# Which of the crystals that contain silicon has the wanted minimum direct gap

The minimum direct gap of 12 crystals that contain silicon is not yet known. One with 3.48 eV, within 0.10 eV, is wanted. They are calculated one at a time with WC in GPAW 26.7.0. The mean atomic mass of each candidate is listed below. These values are already known.

| candidate | structure | mean atomic mass (u) |
|---|---|---|
| Si3P4 | P-43m | 29.74 |
| AlSiCN | P3m1 | 20.27 |
| ZrSiO4 | Cmmm | 30.55 |
| Si3Ge | P3m1 | 39.22 |
| ZrSi5N8 | F-43m | 24.55 |
| Si5CN8 | F-43m | 18.89 |
| SiSn6O8 | F-43m | 57.89 |
| ZrSiC2 | R3m | 35.83 |
| BeCdSi2As4 | I-4 | 59.66 |
| ZnSiP2 | I-42d | 38.85 |
| SiSn | zinc blende | 73.40 |
| SiPbS3 | R3c | 66.29 |

Earlier results for crystals that contain silicon show that a higher mean atomic mass mostly goes with a smaller minimum direct gap. This guides the choice among the candidates. The first calculation, for SiSn, gives 0.61 eV. The result is below the target, so a crystal with a lower mean atomic mass comes next. This is ZrSi5N8, with 24.55 u. Its result is 3.42 eV. This is the crystal sought. The search took two runs.